PbSe (rock salt): adjusting share of Se replaced by S to reach a given lattice parameter a

Using VASP 6.6.1 at the r2SCAN level, we searched for the share of Se replaced by S giving PbSe (rock salt) a lattice parameter a of 6.03 Å, within 0.01 Å. Calculations can only be run at the following settings: 0, 25, 50, 75 and 100 %.

Starting at 50 %, we obtain 6.09 Å.

Too high, but a single run gives no direction, so we added a run at 75 %. It gives 6.03 Å. That falls within the tolerance, which ends the search after two runs.